### Crystals that contain oxygen screened for a target effective electron mass

The goal is an effective electron mass of 1.04 mₑ, within 0.06 mₑ, and the candidates are 14 crystals that contain oxygen. Calculations with PBEsol in VASP 6.6.1 are done for one candidate at a time. Earlier calculations give the minimum direct gap of each candidate, as listed below.

```
candidate,minimum direct gap (eV)
CaCu2O2 (I4_1/amd),1.37
Ge2OF2 (P4_2/nmc),2.72
Sr3V2O8 (R-3m),3.77
SrZrHfPbO6 (F-43m),3.13
ZrHf2SiO8 (P-42m),3.93
MgZnSn2O6 (Cm),1.63
SnTeO4 (Cmmm),1.74
WGeO5 (I4mm),2.21
Ta3VO10 (P-4),2.22
Mg4ZnCdO6 (P2/m),2.53
AlGaBi2O6 (R3),3.11
Zr3PbO4F6 (Fm-3m),3.46
Mg2ZrO4 (Imma),3.88
ScGaO3 (I4/mcm),2.52
```

In earlier results for crystals that contain oxygen, the minimum direct gap and the effective electron mass mostly rise together, so that a larger minimum direct gap tends to mean a larger effective electron mass. The candidates are picked with this in mind.

We start with CaCu2O2, which gives 0.22 mₑ.

That is too low. A candidate with a larger minimum direct gap is needed, so Mg4ZnCdO6 (2.53 eV) comes next and gives 0.29 mₑ.

Since the value is too low, the next choice is Zr3PbO4F6, with a larger minimum direct gap of 3.46 eV. The result is 1.06 mₑ.

The result lies within the tolerance, which makes this the crystal the search set out to find.